Search over strain along [001] under uniaxial stress for a target density in Zr3HfCN3 (Amm2)

Search log for Zr3HfCN3 (Amm2): which strain along [001] under uniaxial stress gives a density of 9.036 g/cm³, with a tolerance of 0.010 g/cm³? Each point is a PBEsol calculation in VASP 6.6.1. Only -3.6, -2.4, -1.2 and 0 % are available as settings for the runs.

At 0 %, the first calculation returns 8.809 g/cm³.

With the value too low and the fact that stretching a crystal usually lowers its density, -1.2 % is the next setting to run. It yields 8.881 g/cm³.

A straight line through the last two runs reaches the target near -3.8 %. The nearest available setting is -3.6 %, which gives 9.030 g/cm³.

This meets the tolerance. Search finished.